I looked for the pressure at which W3Si5Ge (Fmm2) has a lattice parameter a of 4.4961 Å, within 0.0050 Å. The runs used r2SCAN in VASP. We can only run it at 0, 4, 8, 12 and 16 GPa.

First I tried 4 GPa. The result was 4.5454 Å. The value is too high. From physics, pressure usually shortens the lattice parameters. So the next run uses 12 GPa. The result is 4.4951 Å. This lies within the tolerance of the target. The search took two runs. Between the runs, an interpolation puts exactly 4.4961 Å near 11.84 GPa.